Searching crystals that contain gallium for a target formation energy

The target is a formation energy of −0.451 eV/atom, within 0.070 eV/atom. There are 14 crystals that contain gallium to choose from. Candidates are calculated one by one, using r2SCAN in VASP. For each candidate, the mean nearest-neighbour distance has already been calculated. The values are collected below.

| candidate | structure | mean nearest-neighbour distance (Å) |
|---|---|---|
| Al2GaInP4 | R3m | 2.3827 |
| Sc2GaInN4 | P2/m | 2.2224 |
| Al3Ga2InN6 | P31m | 1.9214 |
| GaAgTe2 | P3m1 | 2.7574 |
| GaAlAs2 | R-3m | 2.6393 |
| GaIn3Ag3Sb | Pm | 2.7952 |
| Ga3AlN4 | Cm | 1.9187 |
| Al4GaSb2As3 | I-4m2 | 2.5274 |
| GaTlTeSe | P4mm | 3.0693 |
| GaTlSe2 | I4/mcm | 2.6374 |
| Al6GaBP8 | P1 | 2.2462 |
| AlGaCu2O4 | Imm2 | 1.8804 |
| AlGaIn2P4 | Cm | 2.4106 |
| ZnAl3GaCdO8 | R3m | 1.9413 |

Earlier results for crystals that contain gallium show a trend. Those with a larger mean nearest-neighbour distance mostly have a higher formation energy. This guides the choice. GaIn3Ag3Sb is calculated first. The result is 0.056 eV/atom. This lies above the target. A smaller mean nearest-neighbour distance should help. Al4GaSb2As3 is taken next, with a mean nearest-neighbour distance of 2.5274 Å. The result is −0.443 eV/atom. This crystal meets the target of −0.451 eV/atom. The search is complete.